At which biaxial strain in the (0001) plane does the volume per atom of InCuO2 (P6_3/mmc) reach 13.21 Å³, within 0.03 Å³? We answer this with LDA calculations in the unnamed plane-wave code. The workflow accepts only -3.6, -2.4, -1.2 and 0 % as settings, so the answer has to come from this list.

Starting at -2.4 %, we obtain 12.77 Å³. The current value is too low. Physics tells us that stretching a crystal usually gives it more volume. On that basis we pick 0 % next and get 13.20 Å³. That is within the tolerance, so no further runs are needed.